Determination of the biaxial strain in the (001) plane at which Ga2SbAs (P-4m2) attains a prescribed maximum zone-centre phonon frequency without LO shift

For Ga2SbAs (P-4m2), the biaxial strain in the (001) plane is sought at which the maximum zone-centre phonon frequency without LO shift amounts to 236.8 cm⁻¹, with a tolerance of 0.4 cm⁻¹. Calculations with PBEsol in GPAW serve to find it. The settings open to calculation are restricted to -2.4, -1.2, 0, +1.2 and +2.4 %.

The first run, at 0 %, gives 242.9 cm⁻¹.
This exceeds the target, but one run alone does not reveal how the value responds to the setting. A second run at -2.4 % gives 253.2 cm⁻¹.
If the last two runs are joined by a straight line, the target is reached at about +1.4 %. The nearest setting that can be used is +1.2 %, where the value is 237.8 cm⁻¹.
The change was in the right sense but insufficient. A run further on, at +2.4 %, follows and yields 236.8 cm⁻¹.
Since this falls within the tolerance, the search is complete, four runs having been made.